The aim is to find, among 9 crystals of four elements, a crystal with a density of 2.886 g/cm³, to within 0.200 g/cm³. Each candidate is calculated in turn with r2SCAN in the unnamed code.

Each candidate's mean atomic mass is known in advance. The table gives it.

```
candidate           mean atomic mass (u)
H4CN2O (P-42_1m)                     7.5
RbScS2O8 (P-3m1)                    26.9
InGaZnO4 (R3m)                      44.8
BaMgPF (P4/nmm)                     52.9
LaRuAsO (P4/nmm)                    82.7
LuBi2ClO4 (P4/mmm)                  86.5
KZnPF (P4/nmm)                      38.6
BeCu2GeSe4 (I-4)                    65.6
Ba2CaTeO6 (Fm-3m)                   53.8
```

For crystals of four elements, earlier results show mean atomic mass and density mostly rising together: a higher mean atomic mass usually means a higher density. I pick candidates accordingly.

First, BeCu2GeSe4: 5.376 g/cm³. Too high. I pick KZnPF, with a lower mean atomic mass of 38.6 u, and get 2.902 g/cm³. The result is close enough to 2.886 g/cm³. I take this crystal as the answer.